For InP (zinc blende), I look for the share of In replaced by Ga that brings the mean nearest-neighbour distance to 2.48 Å, with a tolerance of 0.01 Å. Each run is a PBE calculation in VASP. I can only run the calculation at the following settings: 0, 25, 50, 75 and 100 %.

I start with a run at 75 % and obtain 2.42 Å.

That is too low, and a single run does not tell me which way to go, so I make a second run at 25 %. It gives 2.48 Å. That meets the tolerance, and the search is complete.